Searching among films that contain magnesium for a given surface energy

Here the search runs over 10 films that contain magnesium. The aim is a surface energy of 0.895 J/m², within 0.020 J/m², and each candidate is calculated separately with PET-OMat-S in UPET.

The following table gives, for each candidate, the mean nearest-neighbour distance obtained in earlier calculations.

```
candidate          crystal structure   film  mean nearest-neighbour distance (Å)
MgSiP2(10-10)                   R-3m  5.1 Å                                 2.39
MgCd3Se2S2(010)                   Cm  8.4 Å                                 2.51
MgZnSeS(11-20)                  P3m1  6.1 Å                                 2.37
Mg3Cd2O5(010)                   Immm  6.7 Å                                 2.17
La2MgTiO6(11-20)                 R-3  8.4 Å                                 2.03
Mg4Se3S(11-20)                 P-6m2  6.7 Å                                 2.53
MgZnCdTe3(11-20)                P3m1  9.1 Å                                 2.72
Mg2Zn2CdS5(11-20)                R3m  5.9 Å                                 2.36
LiMgHgPd(110)                  F-43m  6.9 Å                                 2.75
MgZnCuO3(11-20)                 P3m1  8.0 Å                                 1.92
```

Within films that contain magnesium, earlier results show a larger mean nearest-neighbour distance mostly paired with a lower surface energy, and this is what guides the choice here.

The first candidate is MgSiP2(10-10), whose surface energy comes out as 0.811 J/m². Since the value is too low, the next candidate is Mg2Zn2CdS5(11-20), with a smaller mean nearest-neighbour distance of 2.36 Å. Its result is 0.443 J/m². With Mg2Zn2CdS5(11-20) the value moved the wrong way. The mean nearest-neighbour distance guides the search, but it does not decide everything, and we carry on. To bring the value up, we move to a smaller mean nearest-neighbour distance and take MgZnCuO3(11-20), at 1.92 Å. The calculation gives 0.905 J/m². This crystal is therefore the one we were looking for.